## Screening elemental crystals by Young's modulus

The aim is to find, among 12 elemental crystals, a crystal whose Young's modulus is 292.37 GPa within 9.00 GPa. We use vdW-DF-cx in SIESTA and calculate one candidate at a time.

For each candidate the volume per atom is already known from earlier calculations:

| candidate | volume per atom (Å³) |
|---|---|
| In (bcc) | 26.81 |
| Au (bcc) | 17.51 |
| Ti (fcc) | 16.85 |
| Ge (P4_32_12) | 21.43 |
| W (bcc) | 15.89 |
| Co (fcc) | 10.52 |
| Se (P3_121) | 24.25 |
| Si (P6_3/mmc) | 20.60 |
| Cu (fcc) | 11.48 |
| Al (fcc) | 16.40 |
| Au (fcc) | 17.23 |
| Si (Pm-3m) | 16.41 |

In earlier results for elemental crystals, a larger volume per atom usually came with a lower Young's modulus. The search makes use of this.

1. The search begins with Au (fcc). Its calculated Young's modulus is 108.95 GPa.
2. That falls short. A crystal with a smaller volume per atom is next, namely Co at 10.52 Å³, giving 286.15 GPa.

The search ends here, since this crystal is the one sought.